In this example we ask at which share of Te replaced by Se the longitudinal speed of sound of CdTe (zinc blende) reaches 3.392 km/s, within 0.020 km/s. We answer the question with calculations using PBEsol in VASP 6.6.1. In the present case, a calculation can be run at 0, 25, 50, 75 and 100 % only.

At 100 %, the calculated value is 3.611 km/s. Since the first run sat at the edge of the available settings and its value was too high, the remaining settings all lie on one side. Of these, 75 % is tried next and gives 3.471 km/s. A straight line through the last two results reaches the target at about 61 %. The nearest available setting is 50 %, which gives 3.388 km/s. With this result the target is met within the tolerance. In total the search required three runs.

Each run mentioned in this section appears in the table below, in chronological order.

| share replaced (%) | longitudinal speed of sound (km/s) |
|---|---|
| 100 | 3.611 |
| 75 | 3.471 |
| 50 | 3.388 |